# Which of the crystals of space group Amm2 has the wanted density of states near the Fermi level?

Task: among 13 crystals of space group Amm2, find one with a density of states near the Fermi level of 0.323 states/eV per atom, within 0.020 states/eV per atom. Each candidate is calculated separately with optB86b-vdW in VASP. Before these calculations, the structures had been relaxed with another method, r2SCAN. The following table gives the mean atomic mass, which is known in advance for all candidates:

```
candidate  mean atomic mass (u)
Pd2Pt4Ge3                 134.6
AgAu2Sn                   155.1
Ti3W3Si4                   80.7
Ti3Ta3Si4                  79.9
SrTiZnNi2                  63.7
TiTaSi4                    56.9
Zn9Cd                      70.1
AgAu2Ge                   143.6
Ti3Mo3Si4                  54.4
InAgAu2                   154.2
Ti3Nb3Si4                  53.5
Ta3Nb2N5                   79.9
TaVWN3                     76.3
```

For crystals of space group Amm2, the mean atomic mass and the density of states near the Fermi level mostly move in opposite directions in earlier results, with a higher mean atomic mass going with a lower density of states near the Fermi level. The choice below follows this.

Starting with Ti3W3Si4, the result is 0.657 states/eV per atom.

Since the result is too high, we pick a crystal with a higher mean atomic mass, namely AgAu2Ge (143.6 u), and get 0.355 states/eV per atom.

The last two results, joined by a straight line, point to a mean atomic mass of about 150.3 u. Of those left, InAgAu2 with 154.2 u is nearest. It yields 0.320 states/eV per atom.

The search among the candidates therefore ends with this crystal, whose result lies within the tolerance.